# Selection by volume per atom from crystals that contain selenium

This section searches 14 crystals that contain selenium for a volume per atom of 31.933 Å³ ± 0.600 Å³. Calculations use PET-OMat-S in UPET, one candidate at a time. Each candidate is listed with its known mean atomic mass.

| candidate | structure | mean atomic mass (u) |
|---|---|---|
| ZnCd3SeS3 | R3m | 72 |
| MgZn2CdSe4 | Cm | 73 |
| SnPbSe2 | P4/mmm | 121 |
| Cu8SeSO2 | F-43m | 54 |
| Zn2Cd2TeSeS2 | Amm2 | 78 |
| CoCu2PbSe4 | I-42m | 89 |
| Zn2CdTe2Se | Cm | 96 |
| MgCd4Te2Se3 | R3m | 97 |
| Sn4Te2SeS5 | Cm | 81 |
| Mg6Se5S | P3m1 | 48 |
| Ag2HgGeTe3Se | Aem2 | 119 |
| PtGeTeSe | P4/mmm | 119 |
| Mg2SeS | R3m | 40 |
| Mn2NiSeS2 | P3m1 | 52 |

In earlier results for crystals that contain selenium, mean atomic mass and volume per atom mostly rise together: a higher mean atomic mass means a larger volume per atom. This informs which candidate is tried. For Sn4Te2SeS5, the first candidate, the calculation gives 27.410 Å³. This is too low, so a crystal with a higher mean atomic mass is next: MgCd4Te2Se3, with 97 u. It gives 31.848 Å³. This crystal is the one that was looked for.